### The formation energy of YSc5N6 (P2/m) as a function of share of Sc replaced by Al

For YSc5N6 (P2/m), we search for the share of Sc replaced by Al that gives a formation energy of −1.301 eV/atom within 0.030 eV/atom. The runs use PBEsol in Quantum ESPRESSO 7.5. Calculations are available only at 0, 40, 60, 80 and 100 %.

The first run, at 60 %, gives −1.436 eV/atom. Too low so far. With one run, the way is unclear. We test 80 %, which gives −1.356 eV/atom. A linear estimate from the last two runs gives about 94 %. We run at 100 %, the closest setting, and obtain −1.290 eV/atom. This is within the tolerance of the target, so the search stops.